A worked search through crystals that contain arsenic for a given band gap

The question is which of 15 crystals that contain arsenic has a band gap of 1.933 eV, within 0.040 eV. It is answered by calculating the band gap of the candidates one by one, with G0W0@PBE in VASP. Before these calculations, the crystal structures had been relaxed with r2SCAN.

Each candidate has a known mean atomic mass, and these values are listed in the following table.

| candidate | mean atomic mass (u) |
|---|---|
| Ga6SbAs3P2 (Cm) | 68.9 |
| Ga4SbAs2P (P-42m) | 72.7 |
| AlInAsP (P3m1) | 61.9 |
| Ga2In2AsP3 (Cm) | 67.1 |
| Tl3AsS3 (R3m) | 112.0 |
| ZrTiCo2As2 (P-4m2) | 67.8 |
| Al2GaAs3 (P3m1) | 58.1 |
| GaIn3As2P2 (Pmm2) | 78.2 |
| Al3GaAs2P2 (Pm) | 45.3 |
| Ga3AlAs4 (P-43m) | 67.0 |
| Ga2InAs2P (Imm2) | 72.5 |
| Al2InSb2As (Cm) | 81.2 |
| Tl3AsSeS2 (Cm) | 118.7 |
| AlIn2As2P (Imm2) | 72.9 |
| AlGa2As3 (I-4m2) | 65.2 |

Among crystals that contain arsenic, a higher mean atomic mass has mostly been found together with a smaller band gap in earlier results. The search is guided by this rule.

First, Ga3AlAs4 is calculated, and a value of 1.588 eV is found. This result is too low, so a crystal with a lower mean atomic mass is chosen next: Al2GaAs3, whose mean atomic mass is 58.1 u. It gives 1.795 eV. By a linear estimate through the last two points, a mean atomic mass of about 52.2 u would be needed. Of the candidates not yet calculated, Al3GaAs2P2 comes nearest, at 45.3 u, and its result is 1.947 eV. A value of 1.947 eV is found for Al3GaAs2P2, which is close enough to 1.933 eV. The search ends here, after three runs.